Lattice parameter c of SiSe2 (Ibam) as a function of share of Se replaced by S

At which share of Se replaced by S does the lattice parameter c of SiSe2 (Ibam) reach 5.5668 Å, within 0.0200 Å? We answer this with PET-MAD-S 1.6+D3(BJ) calculations in UPET. The calculations can be run at 0, 25, 50, 75 and 100 % and at no other settings.

Starting at 50 %, the result is 5.6578 Å.

The result lies above the target. To find the direction, a second run at 75 % follows, giving 5.5796 Å. That is close enough to the target of 5.5668 Å, and no further runs are needed.